## Dependence of the density of TiSi (Pnma) on pressure

The target is a density of 4.54 g/cm³ ± 0.01 g/cm³ for TiSi (Pnma). The pressure is varied, and each setting is evaluated with PBEsol in VASP. Calculations are available only at 0, 2.5, 5 and 7.5 GPa.

The first setting tested was 0 GPa, giving 4.35 g/cm³. As the result is too low and pressure raises the density, the search was moved accordingly. With 5 GPa, 4.48 g/cm³ was obtained. From a straight line through the last two points, the target is expected at approximately 7.3 GPa, so the nearest available setting, 7.5 GPa, was used next, giving 4.54 g/cm³. With this result inside the tolerance, the search was concluded after three runs.